# Setting the share of S replaced by Se to obtain a target formation energy for NbPtSnS6 (single layer)

Using CP2K and optB88-vdW, we look for the share of S replaced by Se at which the calculated formation energy of NbPtSnS6 (single layer) equals -0.588 eV/atom, allowing a deviation of 0.010 eV/atom. You are limited to the settings 0, 33.3, 66.7, 83.3 and 100 %, and no runs can be made at values in between.

We begin with a run at 83.3 %, which gives -0.395 eV/atom. Because the result is too high and a single run says nothing about the direction, we add a run at 66.7 %. The result is -0.425 eV/atom. That moved us towards the target without reaching it, so the next run is further on, at 0 %. It gives -0.588 eV/atom. This result is within the tolerance, which completes the search.